## Biaxial strain in the (001) plane needed to reach a target volume per atom in BaSrTiPbO6 (Pmm2)

The task is to find the biaxial strain in the (001) plane at which BaSrTiPbO6 (Pmm2) has a volume per atom of 14.082 Å³, to within 0.020 Å³. The calculations use r2SCAN in the unnamed plane-wave code. Keep in mind that runs exist only for 0, +0.8, +1.6 and +2.4 %, so the answer must be one of these settings.

The first run, at +2.4 %, gives 14.477 Å³. The value so far is too high. Since stretching a crystal usually gives it more volume, the next setting to try is +0.8 %, which gives 14.211 Å³.

A linear estimate from the last two results puts the target near +0.02 %. We run the closest available setting, 0 %, and obtain 14.094 Å³. The value is within the tolerance, which completes the search after three runs.